Which of 12 crystals that contain nitrogen has a minimum direct gap of 2.28 eV, to within 0.20 eV? We calculate the minimum direct gap for one candidate at a time, using mBJ in VASP. Before these calculations, the structures were relaxed with r2SCAN, a different method. We begin with the mean atomic mass, already known for each candidate and collected in the table.

```json
[
  {"candidate": "Ga5B2N7 (R3m)", "mean atomic mass (u)": 33.45},
  {"candidate": "KN3 (R-3m)", "mean atomic mass (u)": 20.28},
  {"candidate": "BeSiN2 (Pca2_1)", "mean atomic mass (u)": 16.28},
  {"candidate": "Ta3NbN4 (C2)", "mean atomic mass (u)": 86.47},
  {"candidate": "AlIn2N3 (C2/m)", "mean atomic mass (u)": 49.77},
  {"candidate": "Sc3AlIn3N7 (Cm)", "mean atomic mass (u)": 43.17},
  {"candidate": "YSc4InN6 (P2/m)", "mean atomic mass (u)": 38.97},
  {"candidate": "YSc2InN4 (Cmmm)", "mean atomic mass (u)": 43.71},
  {"candidate": "Sr4CoCuN4 (C2/m)", "mean atomic mass (u)": 52.90},
  {"candidate": "MgHfN2 (I4_1/amd)", "mean atomic mass (u)": 57.70},
  {"candidate": "Y2AlIn3N6 (Cm)", "mean atomic mass (u)": 52.77},
  {"candidate": "Si5GeN8 (Pm)", "mean atomic mass (u)": 23.22}
]
```

Earlier results for crystals that contain nitrogen show that mean atomic mass and minimum direct gap mostly move in opposite directions, so that a higher mean atomic mass tends to go with a smaller value of minimum direct gap. We use this to guide the choice among the candidates.

The first candidate is Ta3NbN4, and its minimum direct gap comes out as 1.00 eV.

That falls short, so we pick a candidate with a lower mean atomic mass, namely MgHfN2 (57.70 u), which yields 2.01 eV.

A straight line through the last two results puts the target at a mean atomic mass of about 50.01 u. Of the candidates left, AlIn2N3 comes nearest with 49.77 u, and it gives 2.35 eV.

This time we obtain 2.35 eV for AlIn2N3, which meets the target after three runs.